The aim is to find the biaxial strain in the (001) plane that brings the volume per atom of GaAs (zinc blende) to 23.746 Å³, to within 0.050 Å³. Each run is a calculation with PBEsol in GPAW. Calculations are available only at 0, +1.5, +3 and +4.5 %.

At 0 %, the first calculation gives 23.023 Å³. The value found up to this point is too low. Stretching a crystal usually gives it more volume, so the search moves to +3 %, where the result is 23.736 Å³. The target is reached within the tolerance, and the search finishes here.